Locating the thickness of a film with (10-10) faces at which HfNbAlC (P-3m1) reaches a target mean nearest-neighbour distance

We search for the thickness of a film with (10-10) faces at which the mean nearest-neighbour distance of HfNbAlC (P-3m1) reaches 2.2963 Å within 0.0020 Å, using PET-OMAD-S calculations in UPET. The available settings are limited to 5.5, 8.3, 11.1 and 13.9 Å.

Our starting point is 8.3 Å, with a result of 2.3099 Å. Since one run alone does not reveal the direction and the value is too high, we try 13.9 Å next and obtain 2.3318 Å. The last step went the wrong way, so we move to 5.5 Å, on the other side. This gives 2.2971 Å. The search therefore ends after three runs, since the result falls within the tolerance.